At which biaxial strain in the (0001) plane does the minimum direct gap of SiGe (P3m1) reach 1.16 eV, within 0.02 eV? LAK calculations in VASP answer this. Geometries come from an earlier relaxation with PBE. Only -0.8, 0, +0.8 and +1.6 % are available as settings for the runs.

A first calculation at 0 % yields 1.05 eV. The value is too low, and with only one run the direction is open, so a second run is made at -0.8 %. Result: 1.16 eV. The result is close enough to 1.16 eV, and the search ends here.